**Setting the volume per atom of SiGeO4 (Cmmm) by varying the biaxial strain in the (001) plane**

For SiGeO4 (Cmmm), we look for the biaxial strain in the (001) plane that brings the volume per atom to 8.291 Å³, within 0.010 Å³. The runs are done with PET-MAD-S 1.6+D3(BJ) in UPET 0.3.1. Runs can only be done at -2.25, -1.5, -0.75 and 0 %. Nothing in between is available.

The search begins at 0 %, with a result of 8.472 Å³. So far the result is too high. It is known that stretching a crystal usually gives it more volume. This points to −1.5 % as the next setting, and it gives 8.294 Å³. This lies within the tolerance, and the search ends.